# Screening of crystals of space group I-42d by Grüneisen parameter

One candidate at a time, PBEsol calculations in VASP are used to find which of 9 crystals of space group I-42d reaches a Grüneisen parameter of 1.15, to within 0.03. Values of bulk modulus for the candidates are known from earlier calculations and are given in the following table.

```
candidate	bulk modulus (GPa)
CuBS2	128
ZnSnP2	73
LiAlTe2	30
CuBO2	227
AlCuTe2	58
MgGeAs2	57
CuBTe2	79
AlAgTe2	50
GeO2	27
```

Among crystals of space group I-42d, earlier results indicate that a higher bulk modulus mostly goes with a larger Grüneisen parameter. The choice of candidates was guided by this.

1. First run, LiAlTe2: Grüneisen parameter 0.62.
2. Too low. Next is ZnSnP2, whose bulk modulus is higher (73 GPa). Result: 0.68.
3. This is too low, so a crystal with a higher bulk modulus is taken next: CuBS2, with 128 GPa. It gives 1.15.

Target reached by CuBS2 (1.15). The search ends after three runs.